This brief searches 10 crystals that contain manganese for one whose net spin moment per atom is 1.1 μB, to within 0.1 μB. Each candidate is calculated in turn with PBE, using CP2K 2026.2. These calculations start from structures that had already been relaxed with LDA.

The table lists the density of states near the Fermi level of each candidate, taken from earlier calculations.

| candidate | structure | DOS within 0.2 eV of the Fermi level (states/eV per atom) |
|---|---|---|
| MnFe2NiB4 | Pm | 0.384 |
| MnFe3 | P4/mmm | 0.898 |
| Ba2TiMnO6 | P4/mmm | 0.104 |
| Mn6ZnCuN2 | P4/mmm | 0.860 |
| TiMnPb2O6 | P4/mmm | 0.134 |
| MnPt3 | Cu3Au type | 0.736 |
| MnMoN2 | P6_3/mmc | 0.398 |
| NaMn6ZnN2 | P4/mmm | 0.750 |
| Mn2SeO | I-4m2 | 0.826 |
| La2MnRuO6 | Fm-3m | 0.289 |

Earlier results indicate that, for crystals that contain manganese, the net spin moment per atom is mostly larger where the density of states near the Fermi level is higher. The choice of candidates follows this pattern.

The search begins with MnFe3. Its net spin moment per atom is 1.8 μB. Since the value is too high, we turn to MnMoN2, with a lower density of states near the Fermi level of 0.398 states/eV per atom. The result is 0.6 μB. The result lies below the target. The next candidate therefore has a higher density of states near the Fermi level: MnPt3, at 0.736 states/eV per atom, which gives 1.1 μB. At 1.1 μB, MnPt3 is close enough to 1.1 μB, so the search ends here after three runs.